The work function of Ni2Pt (Immm) is to be brought to 4.016 eV, within 0.004 eV, by choosing the thickness of a film with (001) faces. The calculations use SIESTA 5.4.2 with PBE. All structures used here had first been relaxed with PBEsol. Calculations can be done at 3.9, 7.7, 11.6 and 15.5 Å and at no other setting.

The search begins at 7.7 Å, with a result of 3.990 eV. Too low as it stands, the result leaves the direction open, so a second run is made at 11.6 Å, giving 4.003 eV. The direction was right, but the step was too short. A run further on, at 15.5 Å, gives 4.014 eV. This is within the tolerance, and the search ends.